### Locating a target maximum zone-centre phonon frequency without LO shift among crystals of two elements

Among 12 crystals of two elements, the search is for one with a maximum zone-centre phonon frequency without LO shift of 723 cm⁻¹ within 20 cm⁻¹, using PBEsol+D3(BJ) calculations in GPAW 26.7.0, one candidate at a time.

Listed below is the volume per atom of every candidate, as obtained in earlier calculations.

| candidate | structure | volume per atom (Å³) |
|---|---|---|
| GeO2 | rutile | 9.38 |
| AlP | zinc blende | 20.06 |
| LiGa | Fd-3m | 14.05 |
| CdSe | wurtzite | 27.17 |
| SrO | rock salt | 16.45 |
| GaP | zinc blende | 20.12 |
| MgO | rock salt | 9.13 |
| LiZn | Fd-3m | 13.10 |
| GaN | wurtzite | 11.66 |
| Ga4C | Pm-3m | 15.55 |
| MgB2 | P6/mmm | 9.21 |
| BN | wurtzite | 5.81 |

Guiding the choice is a trend seen in earlier results for crystals of two elements, where a larger volume per atom mostly goes with a lower maximum zone-centre phonon frequency without LO shift.

First in line is Ga4C, whose maximum zone-centre phonon frequency without LO shift is 460 cm⁻¹. This is too low, so a crystal with a smaller volume per atom is next: GeO2, with 9.38 Å³. It gives 850 cm⁻¹. According to a straight line through the last two points, a volume per atom of about 11.39 Å³ should meet the target. The closest remaining choice, GaN at 11.66 Å³, gives 714 cm⁻¹. Thus the crystal being looked for is found after three runs.